Search among 15 crystals that contain tellurium for a minimum direct gap of 0.912 eV, within 0.070 eV. Each candidate is calculated separately with revTPSS, using VASP 6.6.1. The geometries come from an earlier relaxation with PBE. The mean atomic mass is already known for each candidate and is listed below.

| candidate | structure | mean atomic mass (u) |
|---|---|---|
| Pb3TeSeS | Cm | 143.4 |
| AlCuTe2 | I-42d | 86.4 |
| ZnCdTe2 | R3m | 108.2 |
| Tl2BiSbTe4 | C2/m | 156.2 |
| Zn7Te5Se2 | R3m | 89.5 |
| Li2SnTeO6 | R3 | 35.6 |
| SnPbTeS | R3m | 121.4 |
| LiInTe2 | I-42d | 94.2 |
| ZnCdTeSe | I2_12_12_1 | 96.1 |
| Cd6HgTe7 | R3m | 126.3 |
| Cd4TeS3 | Amm2 | 84.2 |
| Cd3TeSeS | Imm2 | 96.0 |
| Ba3ZnP2Te | P4/mmm | 95.3 |
| Li2ZrTeO6 | R3 | 32.9 |
| CdPbTeSe | R3m | 131.5 |

Within crystals that contain tellurium, earlier results show that candidates with a higher mean atomic mass mostly have a smaller minimum direct gap. The next candidate is chosen accordingly. The search begins with SnPbTeS, which gives 0.276 eV. To raise the result, LiInTe2 is taken next, with a lower mean atomic mass of 94.2 u. It gives 1.593 eV. A line through the last two points meets the target at a mean atomic mass of about 108.3 u. ZnCdTe2, with 108.2 u, lies closest and yields 0.830 eV. Fitting a straight line to the last two results gives a mean atomic mass of roughly 106.7 u. Of those left, ZnCdTeSe (96.1 u) is nearest, and its value is 0.922 eV. ZnCdTeSe meets the target with 0.922 eV, after four runs.